### Memo: which of the crystals of four elements meets the wanted longitudinal speed of sound

I am looking for a crystal among 12 crystals of four elements whose longitudinal speed of sound is 3.478 km/s, give or take 0.200 km/s. Each candidate is calculated separately with MACE-MPA-0+D3(BJ) in MACE 0.3.16.

The table below gives the known mean atomic mass of each candidate.

\begin{tabular}{lrr}
\hline
candidate & structure & mean atomic mass (u) \\
\hline
In4SbAsP2 & P-42m & 90 \\
AlCd2CuTe4 & I-42m & 103 \\
Sc2AlInN4 & Pmmm & 36 \\
Ga5InAs5P & Cm & 72 \\
InSb3Te4Se2 & Cm & 115 \\
CuSiPS & R3m & 39 \\
La2TiPbO6 & R-3 & 63 \\
Sr3HfGeO7 & I4mm & 52 \\
CdPbSeS & R3m & 108 \\
Li3NbTe3Se & R3m & 72 \\
SrTi2PbO6 & Fm-3m & 49 \\
ScGa2InO6 & Cm & 40 \\
\hline
\end{tabular}

Earlier results for crystals of four elements show that those with a higher mean atomic mass mostly have a lower longitudinal speed of sound. This relation guides the choice among the candidates. Starting with Ga5InAs5P, I obtain a longitudinal speed of sound of 4.760 km/s. Above the target, so next comes In4SbAsP2, whose mean atomic mass is higher at 90 u. It gives 4.128 km/s. A straight line through the last two points gives a target mean atomic mass of roughly 109 u. Among those left, CdPbSeS is closest at 108 u, and its result is 3.547 km/s. This is the crystal I was looking for, so the search ends here.